Sought: the pressure that gives Cd3Te2Se (Imm2) a lattice parameter a of 4.3584 Å, within 0.0200 Å. All runs were made with PET-MAD-S 1.6 in UPET. No settings other than 0, 2, 4 and 8 GPa were considered in the calculations.

The search is started at 0 GPa, where 4.5295 Å is obtained. The next run used 2 GPa, which gave 4.4595 Å. This setting was chosen on the side indicated by physics, since pressure usually shortens the lattice parameters and the preceding value was too high. A straight line through the last two runs reaches the target at about 4.9 GPa. The nearest available setting is 4 GPa, which gives 4.4036 Å. Continuing in the same direction, a run at 8 GPa is made, as the last step fell short. It yields 4.3182 Å. The closest result, 4.3182 Å, was obtained with 8 GPa, but it lies outside the tolerance, as does the result for the other neighbouring setting. Of the two settings, 4 GPa and 8 GPa, neither reaches 4.3584 Å, which lies between their results. Linear interpolation gives about 6.1 GPa.